**Searching crystals of two elements for a target density**

Question: which of 8 crystals of two elements reaches a density of 5.601 g/cm³, within 0.200 g/cm³? I answer it one calculation at a time, with HSE03 in VASP.

Known mean atomic mass for all candidates:

| candidate | structure | mean atomic mass (u) |
|---|---|---|
| InAs | zinc blende | 94.9 |
| HgSe | zinc blende | 139.8 |
| CaO | rock salt | 28.0 |
| GaAs | zinc blende | 72.3 |
| GaP | zinc blende | 50.3 |
| BN | zinc blende | 12.4 |
| NaF | rock salt | 21.0 |
| HgS | WC type | 116.3 |

I rely on a trend seen in earlier results for crystals of two elements: a higher mean atomic mass usually means a higher density.

GaAs comes first. It gives 5.206 g/cm³. That is below the target. Next is InAs, with a higher mean atomic mass of 94.9 u. Result: 5.497 g/cm³. That is the crystal sought. I needed two runs to find it.